This workflow looks for the biaxial strain in the (001) plane that brings the strain normal to the plane of AlGa2As3 (I-4m2) to 2.019 %, allowing a deviation of 0.200 %, and answers the question with r2SCAN calculations in VASP 6.6.1. Runs are possible only at the following settings: -2.4, -1.2, +1.2 and +2.4 %.

The search begins at +2.4 %, where the calculation gives -2.175 %. It is known that a crystal that is stretched in a plane usually gets thinner across it. With the value so far too low, the workflow continues on the side this indicates and calculates -1.2 %, which yields 1.069 %. Following a straight line through the previous two runs, the target should lie near -2.3 %. The nearest setting that can be used is -2.4 %, and it yields 2.130 %. Since the result falls inside the tolerance, the search is complete after three runs.